Which shear strain between [0001] and [11-20] brings the Fermi velocity of Ag (P6_3/mmc) to 13.386 ×10⁵ m/s? We accept results within 0.020 ×10⁵ m/s. Each run is done with ABINIT at the PBE level. Runs are only possible at 0, +1.5, +3 and +4.5 %.

We start at 0 %. The result is 13.544 ×10⁵ m/s. Run one sat at the edge of the available settings. The value it gave was too high. So the search can only move one way from here. Next up is +1.5 %, which gives 13.373 ×10⁵ m/s. That is within the tolerance of the target. The search ends here.